### Matching a wanted surface energy among films with (110) faces that contain gold

Which of 12 films with (110) faces that contain gold has a surface energy of 1.46 J/m², to within 0.05 J/m²? We calculate the surface energy with PBE in VASP 6.6.1, one candidate at a time. The mean nearest-neighbour distance of each candidate is known from earlier calculations and is listed below.

| candidate | crystal structure | film | mean nearest-neighbour distance (Å) |
|---|---|---|---|
| InAuSn(110) | I4mm | 11.6 Å | 2.8291 |
| Ni2AuSn(110) | Heusler | 6.6 Å | 2.6356 |
| LaAu2Sn(110) | Heusler | 10.3 Å | 3.0002 |
| VAu4(110) | I4/m | 9.2 Å | 2.7917 |
| Ni2AuIr(110) | Pmmm | 4.3 Å | 2.5475 |
| ScAuGe(110) | half-Heusler | 8.9 Å | 2.6836 |
| TiCoAuMo(110) | P4mm | 4.5 Å | 2.4777 |
| MnCo2Au(110) | Pmm2 | 4.3 Å | 2.4186 |
| AgAu(110) | P4/mmm | 10.3 Å | 2.8876 |
| LuAuSn(110) | half-Heusler | 9.4 Å | 2.8467 |
| InAuPdPt(110) | Pmm2 | 4.8 Å | 2.8106 |
| CsNaAu2(110) | P4/mmm | 8.3 Å | 3.1652 |

For films with (110) faces that contain gold, earlier results suggest that mean nearest-neighbour distance and surface energy mostly move in opposite directions. A candidate with a larger mean nearest-neighbour distance is therefore likely to have a lower surface energy, and we choose accordingly. First we calculate CsNaAu2(110) and find 0.15 J/m². The result is below the target. We therefore try Ni2AuSn(110), with a smaller mean nearest-neighbour distance of 2.6356 Å, and obtain 1.03 J/m². This is too low, so we turn to a crystal with a smaller mean nearest-neighbour distance: MnCo2Au(110), whose mean nearest-neighbour distance is 2.4186 Å. It gives 1.45 J/m². That is close enough to the target of 1.46 J/m², so this crystal is our answer.